Selecting among films that contain cadmium by electron affinity

Which of 14 films that contain cadmium has an electron affinity of 4.328 eV, within 0.040 eV? To answer this, the electron affinity is calculated with PW91 in GPAW 26.7.0 for one candidate after another. Structural relaxation was done in advance with PBE, and these calculations start from the relaxed structures.

For each candidate, the band gap has been calculated before. These values are collected in the table below.

| candidate | crystal structure | film | band gap (eV) |
|---|---|---|---|
| Cd2Si2As3P(11-20) | – | 8 Å, P at the surface | 0.39 |
| ZnCd3Te2Se2(010) | Cm | 6.6 Å | 1.53 |
| CdS(110) | zinc blende | 4.2 Å | 2.25 |
| ZnCd2Te3(11-20) | P3m1 | 9.2 Å | 1.44 |
| CdSiAs2(11-20) | – | 8 Å, As at the surface | 0.34 |
| MgCdS2(11-20) | P3m1 | 8.2 Å | 2.43 |
| ZnCd2SeS2(010) | Imm2 | 8.3 Å | 1.49 |
| MnCdSe2(11-20) | R3m | 8.6 Å | 0.47 |
| ZnCdSeS(11-20) | P3m1 | 4.1 Å | 2.65 |
| MgZnCd2Te4(010) | Cm | 4.6 Å | 2.39 |
| Cd2Si2BiAs3(11-20) | – | 8 Å, Bi at the surface | 0.23 |
| Cd2Si2SbAs3(11-20) | – | 8 Å, Sb at the surface | 0.24 |
| CdTe(10-10) | wurtzite | 8.1 Å | 1.43 |
| CdZnS2(10-10) | P6_3mc | 6.9 Å | 1.48 |

Since earlier results for films that contain cadmium mostly pair a larger band gap with a smaller electron affinity, the band gap of each candidate serves as a guide to its electron affinity.

The search begins with CdZnS2(10-10). Its electron affinity is 4.441 eV.

Since the value is too high, the next choice is ZnCd2SeS2(010), with a larger band gap of 1.49 eV. The result is 4.351 eV.

ZnCd2SeS2(010) meets the target with 4.351 eV, after two runs.